We have 8 crystals of space group I4_1md and want one with a band gap of 0.704 eV, give or take 0.060 eV. The band gap is calculated with PBEsol, using VASP 6.6.1, for one crystal at a time. The crystal structures were relaxed beforehand with a different method, PBE. Here are the candidates together with their known mean atomic mass.

```json
[
  {"candidate": "TiSiO4", "mean atomic mass (u)": 23.32},
  {"candidate": "TaAs", "mean atomic mass (u)": 127.94},
  {"candidate": "SiGeO4", "mean atomic mass (u)": 27.45},
  {"candidate": "TiGeO4", "mean atomic mass (u)": 30.75},
  {"candidate": "NbNO", "mean atomic mass (u)": 40.97},
  {"candidate": "GeSnO4", "mean atomic mass (u)": 42.56},
  {"candidate": "NbN", "mean atomic mass (u)": 53.46},
  {"candidate": "LaPtGe", "mean atomic mass (u)": 135.54}
]
```

Earlier results for crystals of space group I4_1md show that those with a higher mean atomic mass mostly have a smaller band gap. We use this to guide the choice.

We start with TiSiO4. Its band gap is 1.503 eV.

That is too high, so we turn to a crystal with a higher mean atomic mass: NbN, with 53.46 u. It gives 0.310 eV.

The linear estimate gives a mean atomic mass of about 43.51 u. The nearest candidate left is GeSnO4, whose mean atomic mass is 42.56 u, and its result is 0.736 eV.

That is within the tolerance, so this crystal is the one we wanted.